At which share of B replaced by Al does the volume per atom of BN (zinc blende) come to 6.42 Å³, within 0.20 Å³? Calculations with PBE in Quantum ESPRESSO 7.5 answer this. Runs are available only at the following settings: 0, 25, 50, 75 and 100 %.

The search starts at 75 %, which gives 9.39 Å³.

That is too high. One run does not show which way to go, so a second run follows at 25 %. It gives 7.06 Å³.

A linear estimate based on the last two runs suggests 11 %. Since 0 % is the nearest setting available, that is where the next run goes. It gives 5.94 Å³.

The search ends without a match. Settings 0 % and 25 % are neighbours, and the target of 6.42 Å³ falls between their results, yet both miss the tolerance. The nearer one is 0 %, which gives 5.94 Å³. Drawing a straight line between the two results puts 6.42 Å³ at roughly 11 %.